**Matching a desired electron affinity within films with (11-20) faces**

This search goes through 10 films with (11-20) faces to find an electron affinity of 3.93 eV within 0.10 eV. The calculations use HSE06@PBE in GPAW 26.7.0, one candidate at a time. The structures were not relaxed with the method used here but with PBE.

The band gap of each candidate is known from earlier calculations. The values are listed below.

| candidate | crystal structure | film | band gap (eV) |
|---|---|---|---|
| Ga5In10As11N4(11-20) | – | 11 Å, N at the surface | 0.354 |
| ZnCdTe2(11-20) | R3m | 4.5 Å | 2.816 |
| ZnSiN2(11-20) | P3m1 | 10.7 Å | 2.364 |
| SrPbTe2(11-20) | R-3m | 4.7 Å | 2.760 |
| LiO(11-20) | P6_3/mmc | 7.9 Å | 4.018 |
| LaLuO3(11-20) | – | 8 Å, La at the surface | 4.341 |
| ZnCdSeS(11-20) | R3m | 8.2 Å | 2.550 |
| BaHgO2(11-20) | R-3m | 6.3 Å | 3.442 |
| SrMg2Bi2(11-20) | P-3m1 | 4.8 Å | 1.753 |
| Ga2S3(11-20) | R-3c | 6.2 Å | 2.140 |

Earlier results for films with (11-20) faces show that those with a larger band gap mostly have a smaller electron affinity. This guides the choice among the candidates. The first candidate is ZnCdTe2(11-20), with an electron affinity of 3.10 eV. Too low a result calls for a smaller band gap. The candidate Ga2S3(11-20), at 2.140 eV, gives 4.73 eV. From a straight line through the last two results, the target lies at a band gap of about 2.472 eV. The next candidate is ZnCdSeS(11-20), with 2.550 eV. Its result is 3.95 eV. At 3.95 eV, ZnCdSeS(11-20) meets the target of 3.93 eV, after three runs.